### Which of the crystals that contain vanadium has the wanted mean nearest-neighbour distance

We are looking for a mean nearest-neighbour distance of 1.678 Å, within 0.030 Å, among 9 crystals that contain vanadium. The mean nearest-neighbour distance is calculated for one crystal at a time, with MACE-MPA-0 in MACE.

To guide the choice, we use the mean atomic mass, which is known for all candidates:

| candidate | structure | mean atomic mass (u) |
|---|---|---|
| TiVGe | I4/mmm | 57 |
| V6CoCu | P-6m2 | 54 |
| VGaC2 | P6_3mc | 36 |
| VWGe4 | P4/mmm | 88 |
| Ta2V2CN3 | C2/m | 65 |
| Li4VSbO6 | C2 | 25 |
| TaNbV2O8 | Pm | 42 |
| VMoAs2 | P-6m2 | 74 |
| V2AsPO8 | I-4 | 28 |

For crystals that contain vanadium, earlier results show the mean atomic mass and the mean nearest-neighbour distance mostly rising together, so a higher mean atomic mass suggests a larger mean nearest-neighbour distance. That guides our choice.

First up is VWGe4, with a result of 2.676 Å. That's above the target. Next is V2AsPO8, whose mean atomic mass is lower at 28 u, and it gives 1.678 Å. The result is close enough, so the search can stop here with this crystal.